For GaAlAs2 (Cm), the question is at which share of As replaced by P the mean nearest-neighbour distance reaches 2.3733 Å, within 0.0030 Å. Calculations with WC in SIESTA 5.4.2 answer it one run at a time. The calculations can only be carried out at a fixed set of settings, namely 0, 33.3, 66.7, 83.3 and 100 %.

Starting at 83.3 %, the calculation returns 2.3805 Å. Since the result lies above the target and one run says nothing about the trend, a second run follows at 100 %. The result is 2.3725 Å. This is close enough to the target of 2.3733 Å, so the search stops after two runs.